The question here is at which biaxial strain in the (001) plane the volume per atom of Si2Ge2SnC (Cm) reaches 19.25 Å³, within 0.05 Å³. Calculations with r2SCAN in GPAW answer it. Keep in mind that we can only run the calculations at -1.2, 0, +1.2 and +2.4 %, so the answer has to be one of those settings.

The first run, at 0 %, gives 18.93 Å³. The current result is too low, and stretching a crystal usually gives it more volume. Putting those two together, the next setting to try was +2.4 %. It gave 19.57 Å³. A linear estimate from the last two runs suggests +1.2 %. I ran the nearest available setting, +1.2 %, and got 19.24 Å³. That meets the target: at +1.2 % the value is 19.24 Å³, close enough to 19.25 Å³. It took three runs in all.

Below are all the runs described above, listed in the order I made them.

| strain (%) | volume per atom (Å³) |
|---|---|
| 0 | 18.93 |
| 2.4 | 19.57 |
| 1.2 | 19.24 |